## Adjusting pressure to reach a chosen Fermi velocity in AlRu2Mo (Heusler)

Which pressure brings the Fermi velocity of AlRu2Mo (Heusler) to 2.67 ×10⁵ m/s, within 0.01 ×10⁵ m/s? Calculations with PBEsol, done in VASP 6.6.1, settle this. Calculations can be done at 0, 3, 6 and 9 GPa and at no other setting.

At 3 GPa, the first run gives 2.56 ×10⁵ m/s. Too low. With one run, the way to go is unclear. The second run, at 0 GPa, gives 2.51 ×10⁵ m/s. A linear estimate from the last two runs gives about 9.6 GPa. The run is made at 9 GPa, the nearest setting. Result: 2.67 ×10⁵ m/s. This lies within the tolerance. The search is complete after three runs.